The aim here is to find the thickness of a film with (10-10) faces that gives BN (wurtzite) an electron affinity of 0.927 eV within 0.050 eV. All calculations were done with r2SCAN in the unnamed code. Only 4.4, 6.6, 8.8 and 11 Å can be used as settings.

I started at 8.8 Å, which gives 2.250 eV. This is above the target, and a single run does not show which way to go, so I made a second run at 6.6 Å. It gives 1.028 eV.

The last step went in the right direction but not far enough, so I continued to 4.4 Å. It gives 0.899 eV. This falls within the tolerance, which ends the search after three runs.

I summarize every run from this section in the following table, in the order in which it was made.

| thickness (Å) | electron affinity (eV) |
|---|---|
| 8.8 | 2.250 |
| 6.6 | 1.028 |
| 4.4 | 0.899 |